# KSrCO3F (P-6m2): choosing the strain along [0001] under uniaxial stress to obtain a given volume per atom

Calculations with VASP, using PBEsol, are employed to determine the strain along [0001] under uniaxial stress at which the volume per atom of KSrCO3F (P-6m2) equals 15.85 Å³ to within 0.01 Å³. Calculations are, however, available only at -0.75, 0, +0.75 and +1.5 %, so the answer must be drawn from these settings alone.

The calculation at 0 % returns 15.94 Å³. -0.75 % is the setting taken next. The reasoning is straightforward: the value is at present too high, and stretching a crystal usually gives it more volume. At -0.75 % the calculation gives 15.85 Å³. This agrees with the target of 15.85 Å³ to within the tolerance, and the search ends after two runs.